Which of 11 antimony-doped crystals has a change in volume per atom of 1.2 %, within 0.2 %? The change in volume per atom is calculated with PBE in CP2K 2026.2, one candidate at a time. Earlier calculations supply the following values of distance to the site's neighbours:

\begin{tabular}{lrrr}
\hline
candidate & crystal structure & defect & mean distance to neighbours (Å) \\
\hline
Sn3Te2Se & P-3m1 & Sb-doped, −0.75\% biaxial strain in the (0001) plane, cell of 24 atoms & 3.0770 \\
HfTiSn2S8 & C2/m & Sb-doped, cell of 24 atoms & 2.6272 \\
Pb3TeSe2 & P-3m1 & Sb-doped, −1.5\% biaxial strain in the (0001) plane, cell of 24 atoms & 3.1525 \\
CdTe & Imm2 & Sb-doped, +1\% biaxial strain in the (110) plane, cell of 32 atoms & 2.7881 \\
SiSn & P3m1 & Sb-doped, cell of 24 atoms & 2.7389 \\
SiGe3 & R3m & Sb-doped, cell of 28 atoms & 2.6800 \\
CdF2 & fluorite & Sb-doped, cell of 24 atoms & 2.3527 \\
SiGe5 & Imm2 & Sb-doped, +1\% biaxial strain in the (001) plane, cell of 30 atoms & 2.6564 \\
TaSi2C3 & P3m1 & Sb-doped, cell of 24 atoms & 2.2069 \\
PbTe & rock salt & Sb-doped, cell of 32 atoms & 3.2159 \\
PtTeSe & P3m1 & Sb-doped, cell of 27 atoms & 2.9023 \\
\hline
\end{tabular}

Earlier results for antimony-doped crystals show that those with a larger distance to the site's neighbours mostly have lower values of change in volume per atom. This guides the choice.

The first candidate is Sb-doped PtTeSe, with a change in volume per atom of 2.7 %. This is more than the target, which points toward a larger distance to the site's neighbours. Sb-doped Pb3TeSe2, with 3.1525 Å, gives -0.4 %. Linear estimate from the last two results: a distance to the site's neighbours of about 3.0234 Å. Next is Sb-doped Sn3Te2Se, nearest at 3.0770 Å, giving 0.9 %. For a target of 1.2 %, the search rule and the results so far narrow the distance to the site's neighbours to between 2.9023 Å and 3.0770 Å. No untried candidate lies in this interval, so the search stops here. The closest result remains 0.9 %, for Sb-doped Sn3Te2Se.